We ask at which biaxial strain in the (0001) plane the maximum zone-centre phonon frequency without LO shift of GaInTeSe (R3m) reaches 243.75 cm⁻¹, within 1.00 cm⁻¹, and answer this with calculations using PBE+D3(BJ) in GPAW 26.7.0. We restrict the runs to -3, -1.5, 0, +1.5 and +3 %, and no intermediate settings are computed.

The search starts at 0 %, where the result is 254.02 cm⁻¹. This is too high, and a single run does not show which way to go, so a second run follows at -3 %. It gives 264.21 cm⁻¹. A straight line through the last two runs reaches the target at about +3.0 %. The nearest available setting is +3 %, and it gives 243.44 cm⁻¹. With this result inside the tolerance, the search concludes.